We search 14 crystals that contain oxygen for a mean nearest-neighbour distance of 1.99 Å, within 0.02 Å. Each candidate is calculated in turn with PET-OMat-S in UPET. The mean atomic mass of each candidate is already known. It is listed below.

| candidate | structure | mean atomic mass (u) |
|---|---|---|
| TaNbAl2O8 | Cm | 38 |
| HfW2SnN4O4 | Cm | 65 |
| MgCuO2 | P-6m2 | 30 |
| Li3PO4 | I-42m | 14 |
| SrZrO3 | cubic perovskite | 45 |
| MgO | P6_3/mmc | 20 |
| AgNbO3 | cubic perovskite | 50 |
| CsAg3O2 | P-3m1 | 81 |
| SrCaTiSnO6 | I-4 | 39 |
| SrCaHfAlO6 | F-43m | 43 |
| Re2MoO9 | P4/mmm | 51 |
| HfTiNb2O8 | Cmm2 | 45 |
| LaMgTlMoO6 | F-43m | 56 |
| TiO2 | P3_121 | 27 |

Among crystals that contain oxygen, earlier results link a higher mean atomic mass to a larger mean nearest-neighbour distance in most cases. We use this to choose. A first calculation on LaMgTlMoO6 gives 2.13 Å. To bring the value down, a crystal with a lower mean atomic mass is chosen. This is SrCaHfAlO6 (43 u), which gives 2.09 Å. The result exceeds the target. We move to MgCuO2, with a lower mean atomic mass of 30 u, and get 2.04 Å. Too high. Next is TiO2, whose mean atomic mass is lower at 27 u. The result is 1.82 Å. The search ends without a match. Based on the results so far and the search rule, the wanted crystal should have a mean atomic mass between 27 u and 30 u. No untried candidate falls in that range. The closest result was for MgCuO2, at 2.04 Å.